Among 13 crystals that contain indium, I searched for one with a volume per atom of 12.429 Å³, within 0.700 Å³. The calculations used SevenNet-l3i5 in SevenNet 0.13.0, one candidate per run. For all candidates, the mean atomic mass is known beforehand:

```
candidate            mean atomic mass (u)
NbInO4 (Cmmm)                       45.29
LuInAu2 (Heusler)                  170.93
In2Pb3O5F2 (I4/mmm)                 80.77
GaInBiP (Cm)                       106.12
InCuO (C2/m)                        64.79
Al2InSb2As (P3m1)                   81.20
Ti6InSn (Pm-3)                      65.09
In2SbAs (P4mm)                     106.58
LuTa2InO8 (P2)                      64.97
Ga3InSb2P2 (Fmm2)                   78.68
InAgAu4 (R3)                       168.43
CsHf2InO6 (P4/mmm)                  70.07
Sr2In2O5 (Ima2)                     53.88
```

For crystals that contain indium, earlier results link the two properties. Those with a higher mean atomic mass mostly have a larger volume per atom. I picked candidates on that basis.

InAgAu4 came first. Its volume per atom is 18.722 Å³. Too high, so I picked In2SbAs, whose mean atomic mass is lower at 106.58 u. Its result is 27.422 Å³. In2SbAs took the result further from the target. That shows the mean atomic mass is only a rough guide. A crystal with a lower mean atomic mass was required, since the result was too high. For NbInO4, with 45.29 u, the calculation yielded 12.894 Å³. This is the one. The search among the crystals stops here.